Step by step: choosing the biaxial strain in the (10-10) plane for a wanted in-plane stress in AlN (P6_3/mmc)

The task: find the biaxial strain in the (10-10) plane at which AlN (P6_3/mmc) has an in-plane stress of −4.55 GPa, give or take 0.50 GPa. Calculations with PBE, run in VASP 6.6.1, will answer it. You cannot pick any value you like here. Runs are possible at -1.5, -0.75, +0.75 and +1.5 %, and at no other settings.

The first calculation, at −0.75 %, gives −2.35 GPa.

So far the value is too high. Since more stretching needs more tensile stress, the next setting should lie on the side this points to, so we try −1.5 %. It gives −4.78 GPa.

This result is close enough to the target of −4.55 GPa, and the search stops here after two runs.

By interpolating between the runs, we estimate that exactly −4.55 GPa is reached at about −1.429 %.